### Search among crystals of space group P-6m2 for a target minimum optical phonon frequency

Candidates: 11 crystals of space group P-6m2. Target: a minimum optical phonon frequency of 35.17 cm⁻¹, within 5.00 cm⁻¹. Method r2SCAN, code unnamed, one candidate per run. Earlier calculations give the bulk modulus of each candidate:

| candidate | bulk modulus (GPa) |
|---|---|
| CuIr3 | 305.8 |
| RbGe2AsBr2 | 34.3 |
| Mo2AsN | 256.4 |
| SiGe | 84.4 |
| ZrHfN2 | 267.1 |
| W2MoN3 | 372.9 |
| CsBa2AsBr2 | 22.0 |
| Mo2AlC | 222.9 |
| InAg2Au | 89.9 |
| TiGa2Ag | 108.9 |
| Ni3Cu3Sn2 | 155.7 |

Among crystals of space group P-6m2, a higher bulk modulus mostly goes with a higher minimum optical phonon frequency, according to earlier results. The search uses this.

For Mo2AlC, the first candidate, the minimum optical phonon frequency comes out as 181.64 cm⁻¹. The value is above the target, so CsBa2AsBr2 comes next. Its bulk modulus, 22.0 GPa, is lower, and its result is 32.78 cm⁻¹. This crystal meets the criterion, so no further candidates are checked.